Selection among crystals of space group C2/c by density

Among 16 crystals of space group C2/c, one with a density of 7.86 g/cm³, within 0.30 g/cm³, was searched for by calculating candidates one by one with PET-OMat-S in UPET 0.3.1. Each candidate's mean atomic mass, known in advance, appears in the table below.

| candidate | mean atomic mass (u) |
|---|---|
| NaLiSi2 | 21.52 |
| Ta2VC3 | 74.81 |
| Sc2Al2InN5 | 32.87 |
| BiSbO4 | 65.79 |
| GaCuW2O8 | 52.41 |
| NiP2 | 40.21 |
| RbGaS2 | 54.83 |
| Cd2P3I | 74.11 |
| Y5Ru2 | 92.38 |
| HfNb2CN2 | 67.39 |
| Li5TiP3 | 19.50 |
| Na3BSe3 | 45.24 |
| Na3BS3 | 25.14 |
| Li3Ni2SbO6 | 29.66 |
| SmB3O6 | 27.88 |
| AlCuW2O8 | 48.85 |

In earlier results for crystals of space group C2/c, those with a higher mean atomic mass were mostly found to have a higher density, and the candidates were selected accordingly. The first candidate, Na3BS3, gives a density of 1.97 g/cm³. Being too low, the value calls for a higher mean atomic mass. For HfNb2CN2, with 67.39 u, the result is 9.74 g/cm³. Following the linear estimate of about 57.17 u for the mean atomic mass, the next candidate was RbGaS2 (54.83 u), which yields 2.98 g/cm³. From the last two results, a straight line meets the target at a mean atomic mass of roughly 63.90 u. Among those left, BiSbO4 is nearest with 65.79 u, and its result is 7.91 g/cm³. Accordingly, this is the crystal being sought, found after four runs.